## Searching crystals that contain mercury for a chosen formation energy

This page tracks a search among 11 crystals that contain mercury. The goal is a formation energy of 0.2177 eV/atom, give or take 0.0400 eV/atom. Candidates are calculated one by one with LDA in Quantum ESPRESSO 7.5.

The mean nearest-neighbour distance of every candidate is already known from earlier calculations. Here they are.

```
candidate,mean nearest-neighbour distance (Å)
MgHgSe2 (P3m1),2.572
ZnHgTeSe (R3m),2.560
HgSe (wurtzite),2.627
Na2Hg2SeC (P-6m2),2.638
Cd4HgSeS4 (I-4m2),2.506
CuHg3 (Fm-3m),2.880
Cu2HgSiTe4 (I-42m),2.558
Ti3Hg (Cu3Au type),2.851
CaZnHgTe3 (P3m1),2.732
MgHgS2 (R3m),2.448
MgZnHgTe3 (P3m1),2.691
```

We pick candidates using earlier results for crystals that contain mercury. In that group, mean nearest-neighbour distances and formation energies mostly rise together.

For Ti3Hg, the first candidate, we get −0.1620 eV/atom.

The result is below the target. The next candidate should have a larger mean nearest-neighbour distance. We take CuHg3, whose mean nearest-neighbour distance is 2.880 Å, and get 0.2135 eV/atom.

The result is close enough to the target. So this crystal is the one we wanted.